Finding the biaxial strain in the (0001) plane that gives MoTe2 (P6_3/mmc) the wanted maximum zone-centre phonon frequency without LO shift

Here we search for the biaxial strain in the (0001) plane at which the maximum zone-centre phonon frequency without LO shift of MoTe2 (P6_3/mmc) equals 287 cm⁻¹ to within 1 cm⁻¹, using rev-vdW-DF2 in Quantum ESPRESSO. The settings we can compute are limited to -3, -1.5, 0, +1.5 and +3 %.

At -1.5 %, the first run gives 290 cm⁻¹. This is above the target, and one point is not enough to show which way to move. A second run at -3 % gives 292 cm⁻¹. The direction was wrong. A run on the other side at 0 % gives 287 cm⁻¹. That falls within the tolerance, which finishes the search after three runs.